For Ga3AlN4 (P-43m), the strain along [111] under uniaxial stress is sought at which the mean nearest-neighbour distance equals 1.923 Å to within 0.001 Å. The calculations employ PBE and were run in VASP. Runs are possible at -1, -0.5, 0, +0.5 and +1 % and at no other settings.

The initial run was made at 0 % and produced 1.931 Å. It is established that stretching a crystal usually moves its atoms apart. Given that the value so far is too high, the next setting to examine is -1 %, and its result is 1.923 Å. The search is therefore complete, having required two runs in total.